Which of 10 crystals that contain titanium has a mean nearest-neighbour distance of 2.459 Å, within 0.040 Å? The mean nearest-neighbour distance was calculated for one candidate at a time with HSE06+D3 in VASP 6.6.1. The known mean atomic masses of the candidates are as follows.

| candidate | structure | mean atomic mass (u) |
|---|---|---|
| HfTiS4 | C2/m | 59.10 |
| TiP2O6F2 | P-3m1 | 22.16 |
| HfTiS6 | Pm | 52.34 |
| Hf2TiSe5S | P3m1 | 92.42 |
| TiS2 | CdI2 type | 37.33 |
| ZrHfTi2S8 | P-1 | 51.83 |
| TiN2O6F2 | P-3m1 | 19.08 |
| Hf2TiSe4S2 | C2/m | 87.21 |
| ZrTiS6 | Pm | 41.43 |
| TiAs2O6F2 | P-3m1 | 30.15 |

Within crystals that contain titanium, the mean atomic mass and the mean nearest-neighbour distance have mostly risen together in earlier results, those with a higher mean atomic mass having a larger mean nearest-neighbour distance. The next candidate is chosen accordingly.

For HfTiS6, the first candidate, the calculated mean nearest-neighbour distance is 2.270 Å. The value lies below the target. HfTiS4, whose mean atomic mass is higher at 59.10 u, is therefore calculated next and gives 2.442 Å. This is the crystal that was looked for, and the search concludes after two runs.